At what biaxial strain in the (0001) plane does the strain normal to the plane of MgZnSe2 (P3m1) come to 1.3 % (within 0.1 %)? To find out, we ran vdW-DF-cx calculations in SIESTA 5.4.2. Only a fixed set of settings is available for runs, namely -1.6, -0.8, +0.8 and +1.6 %.

At -0.8 %, the first calculation gives 0.7 %. The value so far is too low. Since a crystal that is stretched in a plane usually gets thinner across it, the next setting to try is -1.6 %, and it gives 1.3 %. The target of 1.3 % is met within the tolerance, and the search ends here.